Among 16 crystals of space group P3m1 that contain sulfur, which has an effective hole mass of 0.778 mₑ? We accept a deviation of 0.030 mₑ. The effective hole mass comes from PBE+D3(BJ) calculations in VASP, one candidate at a time.

The table below shows the minimum direct gap of each candidate, as found in earlier calculations.

```
candidate   minimum direct gap (eV)
Mo4SeS7                       1.258
Sn5SeS9                       1.206
GeSn3SeS7                     0.740
Pt2Sn2SeS7                    1.243
In8Se7S                       0.316
GaIn3Te2S2                    0.410
Ga4Te3S                       0.498
MgPbSeS                       0.463
ZrHf3Se4S4                    0.629
Sn5Se9S                       0.756
ZrSn3Se6S2                    0.853
AlGaSeS                       1.679
W2MoSe2S4                     1.398
Mo2TeS3                       0.981
W2TeS3                        1.092
Ga8Se5S3                      1.016
```

For crystals of space group P3m1 that contain sulfur, earlier results show that a larger minimum direct gap mostly goes with a larger effective hole mass. This guides the choice. The first calculation, for GaIn3Te2S2, gives an effective hole mass of 0.229 mₑ. The value is too low. Next comes W2TeS3, whose minimum direct gap is larger, at 1.092 eV. It gives 0.768 mₑ. So this crystal is the one. The search took two runs.